Question: which of 15 crystals of space group Cm has a minimum optical phonon frequency of 24 cm⁻¹, within 4 cm⁻¹? The minimum optical phonon frequency is calculated with PET-OMat-S in UPET, one candidate at a time. We start from known values. Earlier calculations give the following mean nearest-neighbour distance for the candidates:

| candidate | mean nearest-neighbour distance (Å) |
|---|---|
| Ge13C3 | 2.22 |
| YInB2N4 | 1.68 |
| Ni2SiGe | 2.32 |
| GaIn3N4 | 2.08 |
| CoNi2RuSi8 | 2.34 |
| AlB3AsN3 | 1.59 |
| Ba4Y2ScSbSe10 | 2.87 |
| Co4NiRh | 2.47 |
| AlIn6As5N2 | 2.38 |
| Cd5PbS6 | 2.59 |
| HfVO4 | 1.90 |
| AlGa2In2As5 | 2.52 |
| Ni8Si5Ge3 | 2.31 |
| CaCu2SnSe3S | 2.45 |
| Si2Ge7Sn3 | 2.52 |

Earlier data on crystals of space group Cm help here. Those with a larger mean nearest-neighbour distance tend to have a lower minimum optical phonon frequency. So the mean nearest-neighbour distance points to the next candidate.

For CoNi2RuSi8, the first candidate, the calculation gives 90 cm⁻¹.

Since the result is too high, the next candidate has a larger mean nearest-neighbour distance. This is Cd5PbS6, with 2.59 Å. Its result: 37 cm⁻¹.

The last result is too high. So a crystal with a larger mean nearest-neighbour distance is next: Ba4Y2ScSbSe10, with 2.87 Å. It gives 24 cm⁻¹.

The tolerance is met, so this is the crystal we wanted.